Finding the biaxial strain in the (001) plane that gives RbTl2Bi (Heusler) a target density

Which biaxial strain in the (001) plane brings the density of RbTl2Bi (Heusler) to 8.05 g/cm³, within 0.01 g/cm³? PBE calculations in VASP 6.6.1 give the answer. The only available settings are -0.8, 0, +0.8 and +1.6 %.

Starting at 0 % gives 8.14 g/cm³. Because stretching a crystal usually lowers its density, a value that is too high points to +0.8 % as the next setting. It gives 8.09 g/cm³. The linear estimate from the last two runs is about +1.44 %, so the next run is at +1.6 %, the nearest setting: 8.05 g/cm³. With this result inside the tolerance, the search is complete.